Out of 11 crystals of space group I-4m2, we want the one with a density of 3.889 g/cm³ within 0.100 g/cm³. The density comes from SevenNet-0 calculations in SevenNet 0.13.0, done candidate by candidate.

The candidates and their known mean atomic mass are listed in the table below.

<table>
<tr><th>candidate</th><th>mean atomic mass (u)</th></tr>
<tr><td>Zn4CdS5</td><td>53.4</td></tr>
<tr><td>BaCuRuAs2</td><td>90.4</td></tr>
<tr><td>Hf2SiGeO8</td><td>48.8</td></tr>
<tr><td>BaSrCu4O4</td><td>54.3</td></tr>
<tr><td>In3SbP2</td><td>88.0</td></tr>
<tr><td>BaMnIrAs2</td><td>106.9</td></tr>
<tr><td>LiHfFeO4</td><td>43.6</td></tr>
<tr><td>YScP2O8</td><td>27.0</td></tr>
<tr><td>Zn3TeS2</td><td>64.6</td></tr>
<tr><td>Hg3Se2S</td><td>132.0</td></tr>
<tr><td>Si5Ge</td><td>35.5</td></tr>
</table>

A useful guide for crystals of space group I-4m2: in earlier results, a higher mean atomic mass mostly came with a higher density. We choose candidates with this in mind. First up is Hf2SiGeO8, with a result of 7.092 g/cm³. Above target, so we go to YScP2O8, whose mean atomic mass is lower at 27.0 u. Result: 3.863 g/cm³. That meets the target of 3.889 g/cm³ within the tolerance, and the search stops here.